Goal: the pressure at which the density of HfNiSi4 (P2/c) reaches 6.787 g/cm³, within 0.040 g/cm³. Calculations with PBEsol in VASP answer this. Only the settings 0, 3, 6, 9 and 12 GPa are available for runs.

The first result, at 0 GPa, is 6.617 g/cm³. It is known that pressure raises the density. With the value too low, the next setting is 6 GPa, and it gives 7.038 g/cm³.

The last two runs, joined by a straight line, point to about 2.4 GPa. The nearest setting available is 3 GPa, which gives 6.811 g/cm³. This is within tolerance of the target, so the search ends.